Setting the work function of HfN (rock salt) by varying the thickness of a film with (001) faces

Using VASP 6.6.1 with PBE+rVV10L, runs at several settings were made to find the thickness of a film with (001) faces at which the work function of HfN (rock salt) is 2.39 eV, within 0.03 eV. All calculations were done on structures that had previously been relaxed with PBE. Only the settings 4.5, 6.8, 9.1 and 11.3 Å were available for the runs.

I started with a run at 9.1 Å, which gives 2.56 eV.
Because the value is too high and the direction is not yet known, the next run was made at 11.3 Å, and it gives 2.39 eV.
As this falls within the allowed deviation from 2.39 eV, the search stopped here, having taken two runs in total.